The task: find the share of Zn replaced by Mg at which Zn3Al2Si3N8 (Pm) has a band gap of 2.174 eV, within 0.020 eV. We use PBE+D3 in GPAW for each run. We did not relax the structures with the same method. That step was done with PBEsol. Only a fixed set of settings can be run: 0, 33.3, 66.7 and 100 %.

First run: at 100 %, we get 2.722 eV.

The first run sat at one end of the settings, and the value was too high. There is nowhere to go but the other way. So the next run uses 33.3 %, which gives 2.120 eV.

One result at 33.3 % and one at 100 % bracket the target. So we go to 66.7 %, in between. It gives 2.168 eV.

At 66.7 %, the value is 2.168 eV. That meets the target of 2.174 eV. It took three runs.

If we interpolate between the runs, the value hits exactly 2.174 eV at about 67.1 %.